### Finding a crystal with a set band gap among crystals of space group Cm that contain phosphorus

Among 9 crystals of space group Cm that contain phosphorus, I am looking for one with a band gap of 1.092 eV, within 0.080 eV. I calculate the band gap one candidate at a time with HSE06 in VASP. I did not relax the structures in this step. They come from an earlier relaxation with PBEsol. The mean atomic mass of each candidate is already known and is listed below.

| candidate | mean atomic mass (u) |
|---|---|
| Al3AsP2 | 36 |
| Ga2In4As3P3 | 76 |
| TaNbP2 | 84 |
| Ga4Sb2AsP | 79 |
| Zn3Al3As2PS3 | 46 |
| Al3Ga2InP6 | 43 |
| Al5InAs5P | 55 |
| Al4SbAs2P | 51 |
| Al2In2PN3 | 45 |

Among crystals of space group Cm that contain phosphorus, earlier results show that a higher mean atomic mass mostly goes with a smaller band gap. I let this guide which candidate to try. I started with Al5InAs5P. Its band gap comes out as 2.154 eV. The value is above the target. I therefore chose Ga2In4As3P3, with its higher mean atomic mass of 76 u, and got 1.184 eV. From a linear estimate over the last two runs, the mean atomic mass should be about 78 u. The closest remaining candidate is Ga4Sb2AsP at 79 u, which gives 1.047 eV. I therefore ended the search here, since this is the crystal I set out to find.